Using PET-MAD-S 1.6 in UPET, candidates from 12 crystals of space group P6_3/mmc are calculated one after another until one has an elastic constant C44 of 50.1 GPa, within 6.0 GPa.

Known mean nearest-neighbour distance of the candidates, from earlier calculations, is listed below.

```
candidate	mean nearest-neighbour distance (Å)
Si	2.3564
HfTiSi	2.6826
HfNbN2	2.2277
Cs2Te	3.8017
LaAl3C3	2.1354
Cs2Se	3.6230
HfNb2C	2.4299
Cs2S	3.5381
Nb3Al3C5	2.0849
CuScO2	1.8958
AlInS3	2.4312
Zr2RuB	2.5011
```

The choice is guided by earlier results for crystals of space group P6_3/mmc: where the mean nearest-neighbour distance is larger, the elastic constant C44 is mostly lower.

HfNb2C is run first and yields 33.0 GPa.

To bring the value up, HfNbN2 follows, whose mean nearest-neighbour distance of 2.2277 Å is smaller. Result: 154.9 GPa.

The result exceeds the target, so the search moves to a larger mean nearest-neighbour distance: Si (2.3564 Å) yields 46.0 GPa.

This crystal is the one looked for, found after three runs.